Selecting among crystals that contain niobium by density

This section identifies which of 13 crystals that contain niobium reaches a density of 5.7 g/cm³ to within 0.2 g/cm³. Each candidate is calculated in turn with rev-vdW-DF2 in VASP 6.6.1.

For each candidate, the mean atomic mass is available in advance, as listed below.

```
candidate           mean atomic mass (u)
NbWSeS3 (P3m1)                        75
NbMo3Te6Se2 (Cm)                     109
ZrHfTaNbSe8 (P2/m)                    98
Hf3Nb3CN5 (P4mm)                      75
TaNb3P4 (C2)                          73
TaNbN2 (Imm2)                         75
NbMoSe2S2 (P-6m2)                     68
NbReMo2S8 (Pmm2)                      61
NbReW2Se8 (Pmm2)                     107
NbGe2Sb (P3m1)                        90
NbRuSe4 (P-6m2)                       85
Ti2NbSe4S2 (P3m1)                     63
NbGeSnC (R3m)                         74
```

Earlier results for crystals that contain niobium link a higher mean atomic mass to a higher density in most cases, and the candidates are chosen accordingly.

1. As the first candidate, NbWSeS3 has a density of 6.5 g/cm³.
2. The value is too high. We therefore turn to NbMoSe2S2, whose mean atomic mass is lower at 68 u, and obtain 5.7 g/cm³.

This crystal meets the target, and no further candidates are examined.